A search over crystals that contain nitrogen for a chosen effective hole mass

Here the question is which crystal among 9 crystals that contain nitrogen reaches an effective hole mass of 0.394 mₑ, within 0.020 mₑ. We calculate the effective hole mass candidate by candidate with LDA in FLEUR. Before these calculations, all structures were relaxed with a different method, PBEsol. The following table shows the minimum direct gap for each candidate, as obtained in earlier calculations.

```
candidate  structure  minimum direct gap (eV)
ScIn2N3        P-3m1                     1.24
Al2GaN3       I4/mmm                     3.35
Hf3N4          Fd-3m                     0.86
ScAlN2        P4/mmm                     0.56
Ca3BiN         Pm-3m                     0.30
Y2Ga3N5         R-3m                     1.64
Li2Mg2PN         R3m                     0.60
GaB2PN2        I-4m2                     0.88
Lu2InN3        P-3m1                     1.93
```

For crystals that contain nitrogen, earlier results suggest that a larger minimum direct gap mostly goes with a larger effective hole mass. This trend helps us decide which candidate to try next.

The calculation for Ca3BiN, our first candidate, yields 0.101 mₑ. Because the value is below the target, we look for a larger minimum direct gap and take Y2Ga3N5 (1.64 eV). Its result is 0.665 mₑ. From the last two results, a linear estimate gives a minimum direct gap of roughly 1.00 eV. Among the candidates left, GaB2PN2 is nearest with 0.88 eV. The result is 0.335 mₑ. The result lies below the target. Following the rule of thumb, we pick a crystal whose minimum direct gap is larger, namely ScIn2N3 (1.24 eV), and obtain 0.404 mₑ. This matches the target of 0.394 mₑ, so the search stops after four runs.